We look for the share of Zr replaced by Ta that brings the bulk modulus of ZrC (rock salt) to 259.2 GPa, with a tolerance of 4.0 GPa, using PET-OMAD-S calculations in UPET 0.3.1. Calculations are possible at 0, 25, 50, 75 and 100 %, but not at any setting in between.

At 0 %, the first calculation gives 229.6 GPa.

At the extreme setting the value is too low. With no setting further out to try, the search has to continue on the opposite side, and 50 % is the next candidate. Its result is 261.5 GPa.

As this falls within the tolerance, we stop the search, having made two runs in total.